### How the lattice parameter c of BaZrAl2O6 (R32) depends on pressure

At what pressure does the lattice parameter c of BaZrAl2O6 (R32) come to 12.77 Å, to within 0.02 Å? I looked for it with PBEsol, run in VASP. The settings available to me are 0, 3, 6 and 12 GPa, and nothing in between.

At 3 GPa, the first result is 12.99 Å. The current value is too high. The relevant fact here is that pressure usually shortens the lattice parameters. Following it, the next setting is 6 GPa. That run gives 12.90 Å.

A linear estimate through the last two runs points to about 10.3 GPa. 12 GPa is the nearest setting available, and it gives 12.76 Å. That is within the tolerance, so the search stops here.